Finding the biaxial strain in the (010) plane at which BaZr2PbO6 (Pmm2) has the desired volume per atom

To find the biaxial strain in the (010) plane at which BaZr2PbO6 (Pmm2) has a volume per atom of 14.41 Å³ (within 0.06 Å³), I ran PBE calculations in GPAW. The set of possible settings is fixed: -3, -1.5, 0, +1.5 and +3 %.

The first run, at +1.5 %, gives 15.32 Å³. So far the value is too high. The next setting follows from the fact that stretching a crystal usually gives it more volume, which points to 0 %. Its result is 15.01 Å³. A straight line through the last two runs reaches the target at about -2.9 %. The nearest available setting is -3 %, which gives 14.41 Å³. This is close enough to 14.41 Å³, and the search ends after three runs.